We seek the biaxial strain in its plane at which the electron affinity of InTe (single layer) equals 3.36 eV to within 0.03 eV. The calculations use PBE0@PBE as implemented in GPAW. Prior to these calculations, the structures were relaxed with PBE. Runs are limited to -2, -1, 0, +1 and +2 %, and no intermediate settings are available.

Starting at 0 %, we obtain 3.52 eV. Because this is above the target and one run cannot show the trend, a second run at +1 % is needed. It yields 3.68 eV.

A linear estimate from the last two results places the target near -1.0 %. We therefore run at -1 %, the closest available setting, and obtain 3.37 eV. This lies within the tolerance, and the search is complete after three runs in total.